**Search among crystals of space group P4/mmm that contain iodine for a specified formation energy**

To find which of 10 crystals of space group P4/mmm that contain iodine reaches a formation energy of -1.316 eV/atom (within 0.040 eV/atom), candidates were run one by one with PBEsol in the unnamed code. For guidance, the table gives the already known mean atomic mass of every candidate.

```
candidate  mean atomic mass (u)
LaSc2S4I                   60.5
Ba2NaTlI6                 126.3
RbKPb2I6                  130.0
CsKPb2I6                  134.8
SrCaSbI                    94.1
Cs2PtI4                   138.4
PrBi2IO4                   93.7
RbTlPb2I6                 146.6
KTlPb2I6                  141.9
NaTlPb2I6                 140.3
```

As earlier results for crystals of space group P4/mmm that contain iodine show, a higher mean atomic mass usually means a higher formation energy. Candidates are chosen with this in mind.

Starting with KTlPb2I6 gives a formation energy of -0.832 eV/atom. That is too high, so a crystal with a lower mean atomic mass is next: SrCaSbI, with a mean atomic mass of 94.1 u. It gives -1.297 eV/atom. Since this crystal fits, the search stops after two runs.